## Which share of Y replaced by Al gives YScN2 (C2) the wanted band gap

At what share of Y replaced by Al does the band gap of YScN2 (C2) come to 2.17 eV within 0.04 eV? I determined this with HSE06 calculations in the unnamed plane-wave code. I used structures relaxed with PBE as input for these calculations. The available runs cover 0, 33.3, 66.7 and 100 % and nothing in between.

Starting at 66.7 %, I obtain 2.05 eV. Since the result is too low and one point gives no direction, I add a run at 33.3 %. It gives 1.49 eV. Wrong direction. At 100 %, on the other side, the result is 2.14 eV. This lies close enough to the target of 2.17 eV, and I stopped after three runs.